We wish to know the biaxial strain in the (001) plane at which the volume per atom of GaMo3 (Pm-3n) comes to 15.8 Å³, give or take 0.1 Å³. Calculations with MACE-MPA-0, carried out in MACE, will settle the question. The settings at which a run can be made are 0, +0.75, +1.5 and +2.25 %, and none besides.

The first run, at +1.5 %, gives 15.6 Å³.

Our value is too low at this stage. Since stretching a crystal usually gives it more volume, the next setting to try is +2.25 %, and it gives 15.8 Å³.

This meets the target of 15.8 Å³ within the tolerance, and the search ends after two runs.